Calculations with PBEsol in the unnamed code are used to find the pressure at which CuSn (NiAs type) has a mean nearest-neighbour distance of 2.5688 Å, to within 0.0020 Å. At settings other than 0, 2, 4 and 6 GPa, no runs could be done.

A first run at 0 GPa results in 2.5855 Å. Up to this point the value was too high. It is known that pressure usually brings the atoms closer together, so the search moved to 4 GPa and obtained 2.5526 Å.

From a straight line through the last two runs, the target should be reached near 2.0 GPa. The run at 2 GPa, the nearest available setting, gives 2.5684 Å. The result lies close enough to 2.5688 Å to count as a match, and the search stopped here.